Target strain normal to the plane of SiSn3O8 (C2/m): search over the biaxial strain in the (001) plane

The strain normal to the plane of SiSn3O8 (C2/m) is to be brought to 0.6 %, within 0.1 %, by choosing the biaxial strain in the (001) plane. Calculations use PET-OMAD-S in UPET. Only the settings -1, -0.5, +0.5 and +1 % are available for calculation.

Run 1 is at +0.5 % and gives -0.6 %. The search has so far given a value that is too low. We used the fact that a crystal that is stretched in a plane usually gets thinner across it to choose the next setting. That setting is -0.5 %. The result is 0.6 %. The target is met at -0.5 %, with 0.6 %. In total, two runs were made.